Change in volume per atom across cadmium-doped crystals: looking for a match to the target

This entry follows a search among 12 cadmium-doped crystals for a change in volume per atom of 2.865 %, to within 0.100 %. Each candidate was calculated in turn with PBEsol in the unnamed plane-wave code. The distance to the site's neighbours of each candidate is known from earlier calculations and listed below.

```
candidate,crystal structure,defect,mean distance to neighbours (Å)
Ag5HgSn2,Pm,"Cd-doped, cell of 32 atoms",2.9589
Ag2HgSnTe2Se2,Fmm2,"Cd-doped, cell of 32 atoms",2.7522
MnInO3,P6_3/mmc,"Cd-doped, cell of 30 atoms",2.1791
GaIn3AsP3,Cm,"Cd-doped, cell of 32 atoms",2.5271
NiPd2RuGe2,P-4m2,"Cd-doped, cell of 24 atoms",2.9490
MgIn7,Fm-3m,"Cd-doped, cell of 32 atoms",3.2838
GaAlP2,R3m,"Cd-doped, cell of 28 atoms",2.5108
Y3SnC,Pm-3m,"Cd-doped, cell of 40 atoms",3.4101
InAs,rock salt,"Cd-doped, cell of 32 atoms",2.8331
MnAlFe2,Immm,"Cd-doped, +0.75% biaxial strain in the (100) plane, cell of 32 atoms",2.5173
AlAsN2O,Cc,"Cd-doped, cell of 30 atoms",2.1395
Li2O,Pnma,"Cd-doped, cell of 48 atoms",2.3455
```

Within cadmium-doped crystals, the distance to the site's neighbours and the change in volume per atom have mostly moved in opposite directions in earlier results: a larger distance to the site's neighbours, a smaller change in volume per atom. That helps decide where to look.

The first candidate is Cd-doped NiPd2RuGe2, whose change in volume per atom comes out at 2.074 %. Below the target, so the search turns to a smaller distance to the site's neighbours. For Cd-doped Ag2HgSnTe2Se2, with a distance to the site's neighbours of 2.7522 Å, the result is -0.105 %. With Cd-doped Ag2HgSnTe2Se2 the value went the wrong way, contrary to the rule of thumb. Clearly the distance to the site's neighbours does not decide everything, and the search goes on. Since the value is too low, the next candidate should have a smaller distance to the site's neighbours. That is Cd-doped AlAsN2O, at 2.1395 Å, and it yields 3.017 %. A straight-line estimate through the last two results lands at a distance to the site's neighbours of about 2.1693 Å. Since Cd-doped MnInO3, at 2.1791 Å, is closest among the rest, it was run next and gave 2.864 %. This crystal meets the target of 2.865 % and is the one we wanted. The search took four runs.